Question: at which pressure does the lattice parameter c of YAgO2 (P6_3/mmc) reach 12.111 Å, within 0.008 Å? Calculations with PBEsol in the unnamed code are used to answer it. For this search, runs are limited to 0, 4, 8, 12 and 16 GPa.

A first calculation at 0 GPa gives 12.248 Å. With the result too high, the search turns to the side indicated by physics: pressure usually shortens the lattice parameters. Accordingly, 4 GPa is run next and returns 12.184 Å. Fitting a straight line to the last two results puts the target near 8.6 GPa. The run is made at 8 GPa, the nearest available setting, and gives 12.133 Å. Still short of the target, so the setting is pushed further to 12 GPa. Result: 12.092 Å. The search stops here without success. 12.111 Å falls between the results for 8 GPa and 12 GPa, which are adjacent settings, and neither comes within the tolerance. The nearest value, 12.092 Å, belongs to 12 GPa. Interpolating linearly gives about 10.1 GPa for the target.